Which of 11 films with (010) faces that contain sulfur has an electron affinity of 3.5 eV, within 0.1 eV? The electron affinity is calculated with PBE in the unnamed code, one candidate at a time.

The mean nearest-neighbour distance of every candidate has been calculated before. These values appear in the table.

| candidate | crystal structure | film | mean nearest-neighbour distance (Å) |
|---|---|---|---|
| Sb2As2Te3S3(010) | C2/m | 4.0 Å | 2.47 |
| Cd5Se2S3(010) | Cm | 6.4 Å | 2.53 |
| In2Te2S(010) | Cm | 6.4 Å | 2.59 |
| SnPb4Te2S3(010) | I4mm | 6.2 Å | 2.81 |
| K6Au6Ge3Se8S4(010) | – | 10 Å, S at the surface | 2.57 |
| Cu2GeS3(010) | Cc | 17.0 Å | 2.26 |
| Ag4GeCS6(010) | Cm | 5.9 Å | 2.13 |
| Zn2Cd2Hg2Te3S3(010) | – | 9 Å, S at the surface | 2.55 |
| Ag2S(010) | Cmcm | 7.4 Å | 2.41 |
| CuAsS(010) | Pnma | 5.7 Å | 2.21 |
| MgCd4Te4S(010) | Cm | 4.6 Å | 2.66 |

For films with (010) faces that contain sulfur, mean nearest-neighbour distance and electron affinity mostly move in opposite directions in earlier results. A larger mean nearest-neighbour distance thus points to a smaller electron affinity. This rule is limited to films with (010) faces that contain sulfur.

The first candidate is Ag2S(010). Its electron affinity comes out at 3.8 eV. Since the result is too high, the next choice is Zn2Cd2Hg2Te3S3(010), with a larger mean nearest-neighbour distance of 2.55 Å. The calculation gives 4.8 eV. The result for Zn2Cd2Hg2Te3S3(010) moved away from the target, against the rule of thumb. So the mean nearest-neighbour distance is not all that counts. The search continues. Since the result is too high, the next choice is SnPb4Te2S3(010), with a larger mean nearest-neighbour distance of 2.81 Å. The calculation gives 3.3 eV. The result is below the target, so we pick a crystal with a smaller mean nearest-neighbour distance. This is MgCd4Te4S(010), with 2.66 Å. It yields 3.5 eV. This is within the tolerance. The search is complete.